The strain along [001] under uniaxial stress is adjusted until the mean nearest-neighbour distance of BaZrN2 (P4/nmm) lies within 0.01 Å of 2.27 Å. Each run uses r2SCAN as implemented in VASP. Each calculation must use one of the settings -1.5, 0, +1.5 and +3 %. Settings outside this list are not available.

A first calculation is made at 0 %. It yields 2.24 Å.

The last result was too low. The correction follows from the fact that stretching a crystal usually moves its atoms apart. The next run was made at +3 %. This gave 2.27 Å.

The target was 2.27 Å, and this result lies within the tolerance. The search therefore ends.